# The lattice parameter a of ZnTe (zinc blende) as a function of share of Zn replaced by Cd

We look for the share of Zn replaced by Cd at which the lattice parameter a of ZnTe (zinc blende) reaches 6.405 Å, within 0.020 Å, using SevenNet-0 in SevenNet 0.13.0. We can run at 0, 25, 50 and 75 % only.

A first run at 0 % returns 6.184 Å.
Starting from an extreme setting left just one direction open once the first value proved too low. Next in line is 25 %, which yields 6.292 Å.
Drawing a straight line through the last two points puts the target near 51 %. We run the closest available setting, 50 %, and get 6.401 Å.
The target of 6.405 Å is thus met within the tolerance after three runs.